### Share of P replaced by As as a control on the volume per atom of CaAgP (P-62m)

Which share of P replaced by As gives CaAgP (P-62m) a volume per atom of 20.493 Å³, within 0.080 Å³? We answer this with PBEsol calculations in CP2K. We treat the settings as a discrete list: 0, 33.3, 66.7 and 100 %. A run at any value outside this list is not possible.

We start with 0 % and obtain 19.402 Å³. Our first choice is the setting at one end of the range, and the result is too low. Only one side is left to search. We continue with 33.3 %, which gives 19.941 Å³.

The last two runs, joined by a straight line, put the target at about 67 %. We take 66.7 % as the nearest setting and find 20.479 Å³. This result meets the target within the tolerance, and the search ends.